Search over pressure for a target mean nearest-neighbour distance in BaHg (CsCl type)

The target is a mean nearest-neighbour distance of 3.5498 Å for BaHg (CsCl type), with a tolerance of 0.0040 Å. We vary the pressure and compute each setting with AM05 in VASP 6.6.1. The setup permits runs at 0, 0.5, 1 and 1.5 GPa. No intermediate or further settings enter the calculation.

The first run, at 0 GPa, gives 3.5632 Å.

The current value is too high. Since pressure usually brings the atoms closer together, the search moves to 0.5 GPa, which gives 3.5419 Å. The target of 3.5498 Å lies between the results for the neighbouring settings 0 GPa and 0.5 GPa, but neither result falls within the tolerance. The closest is 0.5 GPa with 3.5419 Å. A straight line between the two results reaches the target at about 0.31 GPa.